Crystals that contain aluminium: finding a crystal by its formation energy

Among 11 crystals that contain aluminium, find one with a formation energy of −0.49 eV/atom to within 0.04 eV/atom. Each candidate needs its own LDA calculation in VASP. Each candidate's volume per atom is already known from earlier work. Here they are.

```json
[
  {"candidate": "SrTiAl2O6 (R32)", "volume per atom (Å³)": 9.76},
  {"candidate": "Al2GaAsN2 (I-4m2)", "volume per atom (Å³)": 13.83},
  {"candidate": "Al5As4P (I-4)", "volume per atom (Å³)": 21.99},
  {"candidate": "Al6CuRu (P-6m2)", "volume per atom (Å³)": 14.86},
  {"candidate": "AlTlAsP (R3m)", "volume per atom (Å³)": 24.35},
  {"candidate": "Al2RhIr (P3m1)", "volume per atom (Å³)": 14.12},
  {"candidate": "Al3GaB2N6 (P3m1)", "volume per atom (Å³)": 8.95},
  {"candidate": "YAlGa2As4 (Pm)", "volume per atom (Å³)": 24.64},
  {"candidate": "Al6Sb2As3P (Pmm2)", "volume per atom (Å³)": 24.03},
  {"candidate": "Al2SbP3 (P3m1)", "volume per atom (Å³)": 22.91},
  {"candidate": "Al4CuPt (I422)", "volume per atom (Å³)": 14.97}
]
```

We use a rule from earlier results for crystals that contain aluminium. A larger volume per atom usually comes with a higher formation energy. This guides the choice.

1. The first candidate is Al3GaB2N6. Its formation energy comes out at −1.22 eV/atom.
2. That is too low. So we pick a crystal with a larger volume per atom: Al2GaAsN2, whose volume per atom is 13.83 Å³. It gives −0.70 eV/atom.
3. A straight line through the last two results puts the target at a volume per atom of about 15.80 Å³. Of the candidates left, Al4CuPt comes nearest, at 14.97 Å³, and it gave −0.48 eV/atom.

That is the crystal we wanted. It took three runs.